It is to be determined at which pressure the lattice parameter a of WMoSe2S2 (P-6m2) reaches 3.195 Å, within 0.003 Å. This is answered by calculations with PBE+D3(BJ) in VASP 6.6.1. Runs are possible at the following settings only: 0, 2, 4, 6 and 8 GPa.

The initial setting is 0 GPa, for which the calculation gives 3.214 Å. Because pressure usually shortens the lattice parameters and the current value is too high, 4 GPa is chosen for the next run. It yields 3.177 Å. The last two runs are joined by a straight line, which meets the target at roughly 2.1 GPa. A run at 2 GPa, the nearest available setting, yields 3.195 Å. This is within the tolerance around the target of 3.195 Å, and the search is ended after three runs.